Dependence of the maximum zone-centre phonon frequency without LO shift of MoSi2 (I4/mmm) on biaxial strain in the (110) plane, with a search for a set value

Calculations with PBE in Quantum ESPRESSO serve to establish the biaxial strain in the (110) plane at which MoSi2 (I4/mmm) attains a maximum zone-centre phonon frequency without LO shift of 413.67 cm⁻¹, within 2.00 cm⁻¹. The available runs are restricted to the settings -1.5, -0.75, 0, +0.75 and +1.5 %.

The search starts at 0 %, where the result is 425.30 cm⁻¹. This is above the target, and a single run does not show in which direction to move. A second run is therefore made at −0.75 %. It gives 437.47 cm⁻¹.

A straight line through the last two runs reaches the target at about +0.72 %. The nearest available setting is +0.75 %, which gives 413.60 cm⁻¹. This meets the target within the tolerance, and the search is concluded.